Which of 9 crystals that contain indium has a Young's modulus of 101.96 GPa, within 2.00 GPa? The Young's modulus is calculated with PET-OMAD-S in UPET, one candidate at a time. Values of the formation energy from earlier calculations are collected below for all candidates.

```
candidate             formation energy (eV/atom)
Al2Ga3InN6 (P3m1)                        −0.7516
Al2Ga2In4Sb3As5 (Pm)                     −0.1653
Al2InAs2P (I-4m2)                        −0.3748
In4B2AsP5 (Cm)                           −0.0741
In3AsP2 (Cmc2_1)                         −0.1980
Lu2Zn3In3 (Pmm2)                         −0.2914
Al7InSb2As2P4 (Cm)                       −0.3370
AlGaInAs3 (P1)                           −0.3020
In2Bi3Sb (P-6m2)                          0.1016
```

In earlier results for crystals that contain indium, crystals with a higher formation energy mostly show a lower Young's modulus, and the candidates are chosen accordingly.

Lu2Zn3In3 is the first candidate. Its Young's modulus is 69.03 GPa. Too low. Next comes Al2InAs2P, whose formation energy is lower at −0.3748 eV/atom, and it gives 81.90 GPa. Al2Ga3InN6 follows, as its formation energy of −0.7516 eV/atom is lower and the last result was too low. The result is 234.21 GPa. Across three runs, the search did not find the wanted crystal. Going by the results and the guiding rule, its formation energy ought to be between −0.7516 eV/atom and −0.3748 eV/atom. None of the untried candidates is in that range. The closest result came from Al2InAs2P, at 81.90 GPa.